Which of the 10 crystals that contain carbon reaches a density of 2.158 g/cm³, within 0.400 g/cm³, follows from calculations with PBE in the unnamed plane-wave code, run for one candidate at a time.

Below, the table shows the mean atomic mass of each candidate, available beforehand.

| candidate | structure | mean atomic mass (u) |
|---|---|---|
| LiCdC12 | P6/mmm | 18.82 |
| KSrCO3F | P-6m2 | 29.39 |
| Co2Ir2C | P4/mmm | 102.86 |
| Ta3Mo2C5 | Immm | 79.48 |
| TiSi8SnC10 | R3m | 25.57 |
| TiTaV2C4 | P2/c | 47.34 |
| Si8Ge3Sn2C3 | P3m1 | 44.75 |
| Mg6Zn2CN | P4/mmm | 30.26 |
| Si9C | R3m | 26.48 |
| Si10SnC | Cm | 34.30 |

Among crystals that contain carbon, a higher mean atomic mass mostly goes with a higher density, according to earlier results. The search uses this to choose candidates.

The first candidate is TiTaV2C4. Its density is 7.981 g/cm³.

The value is too high, so LiCdC12, with a lower mean atomic mass of 18.82 u, comes next and gives 2.232 g/cm³.

This crystal is the one the search looks for, so the search stops here.